A search of crystals of three elements for a given minimum direct gap

The task is to find a crystal with a minimum direct gap of 2.54 eV, within 0.20 eV, among 12 crystals of three elements. The minimum direct gap of each candidate is computed separately with PBE0 in VASP. These calculations start from structures relaxed with PBEsol.

The table lists the known mean atomic mass of every candidate.

| candidate | structure | mean atomic mass (u) |
|---|---|---|
| SrMgF4 | P4/nmm | 31.3 |
| ScInN2 | R-3m | 46.9 |
| ZrTiS4 | P-4m2 | 44.6 |
| PbTiO3 | cubic perovskite | 60.6 |
| Zr3SiO8 | P-43m | 35.8 |
| Si2PbN4 | Imma | 45.6 |
| ScAlO3 | R3c | 24.0 |
| Li4TeO5 | P-1 | 23.5 |
| HfSeS | Cm | 96.5 |
| Li6CdCl8 | Fm-3m | 29.2 |
| YSc5N6 | P4/mmm | 33.1 |
| RbMnSb | P4/nmm | 87.4 |

Among crystals of three elements, a higher mean atomic mass mostly goes with a smaller minimum direct gap, according to earlier results. The search uses this rule. The first run concerns Li6CdCl8 and gives 6.50 eV. This result is too high. A crystal with a higher mean atomic mass is tried next. That is ScInN2, with a mean atomic mass of 46.9 u. It gives 4.45 eV. From the last two results, a linear estimate gives a mean atomic mass of roughly 63.4 u. Among the candidates left, PbTiO3 is nearest with 60.6 u. The result is 3.42 eV. The value exceeds the target, so the choice moves to a higher mean atomic mass. RbMnSb (87.4 u) gives 2.40 eV. This is the required crystal. The search took four runs.